Effect of pressure on the change in volume per atom of K2Br3 (R-3c)

The aim is to find the pressure at which the change in volume per atom of K2Br3 (R-3c) reaches -11.8 %, within 0.7 %. This is determined by calculations with r2SCAN in the unnamed code. Runs are restricted to the settings 2, 4, 6 and 8 GPa.

A first calculation at 6 GPa gives a value of -23.2 %.

With the value too low and the trend unknown, the next run is placed at 8 GPa, giving -26.6 %.

The next run reverses direction, to 2 GPa, as the last step moved away from the target. It gives -12.1 %.

This result lies within the tolerance, and the search ended.